The objective was a Poisson's ratio of 0.4039 (tolerance 0.0030) for ZnO (rock salt), adjusted through the share of Zn replaced by Cu. Runs were done in SevenNet 0.13.0 with SevenNet-l3i5. Only the settings 0, 25, 50, 75 and 100 % were available for runs.

The first run, at 0 %, gave 0.3434. The initial setting was at one end of the range, and the result was too low. All remaining candidates lay on one side of it. The next run used 50 % and gave 0.3568. The step had not gone far enough. Going on to 100 % gave 0.4019. That value lay within the tolerance, and the search was closed.

A complete log of the runs, in order of execution, follows.

```
share replaced (%)  Poisson's ratio
0                            0.3434
50                           0.3568
100                          0.4019
```